Here we search for the strain along [010] under uniaxial stress at which the mean nearest-neighbour distance of Sn4Se3S5 (Cm) equals 2.6222 Å to within 0.0008 Å, using PET-OMat-S in UPET 0.3.1. We can only run the calculation at -3.6, -2.4, -1.2 and 0 %.

We start at -1.2 %, which gives 2.6358 Å.
So far the result is too high. We know that stretching a crystal usually moves its atoms apart, and that points the search toward -2.4 %. The run with -2.4 % gave 2.6290 Å.
A linear estimate based on the last two runs gives about -3.6 %. The closest available choice is -3.6 %, which yields 2.6225 Å.
This meets the target of 2.6222 Å within the tolerance, so no further runs are needed.